The question is which of 12 crystals of space group I4/mcm has a mean nearest-neighbour distance of 2.702 Å, within 0.020 Å. The mean nearest-neighbour distance is calculated with r2SCAN in the unnamed code, one candidate at a time. Each candidate's mean atomic mass, known beforehand, is given below.

```
candidate  mean atomic mass (u)
CuIr2                       149
Al5Pt                        55
GaInTe2                     110
Ti2Ni                        51
Pt3Ge                       164
Zr2Ni                        80
SrB2C2                       27
Ba3GaO5                      62
Ir3Ge                       162
Mn2P                         47
V2Co                         54
YScO3                        36
```

Among crystals of space group I4/mcm, a higher mean atomic mass has mostly come with a larger mean nearest-neighbour distance in earlier results, which guides the selection. Starting with Al5Pt, the result is 2.601 Å. Since the result is too low, Zr2Ni is taken next, with its higher mean atomic mass of 80 u. It gives 2.708 Å. This crystal matches the target, and the search ends here.